# Lattice parameter a of Cd3Ni4Ge3 (P2/m) versus pressure: search for a target value

Target: a lattice parameter a of 4.912 Å for Cd3Ni4Ge3 (P2/m), within 0.008 Å. The pressure is varied, and each run is calculated with PBEsol in SIESTA 5.4.2. Calculations are available only at 0, 5, 10, 15 and 20 GPa.

Starting at 0 GPa, the result is 5.070 Å. The value so far is too high. Since pressure usually shortens the lattice parameters, the next setting is 10 GPa, which gives 4.985 Å.

A linear estimate from the last two runs gives about 18.6 GPa. The closest setting available is 20 GPa, which yields 4.915 Å. This is within tolerance of the target, 4.912 Å, and the search ends after three runs.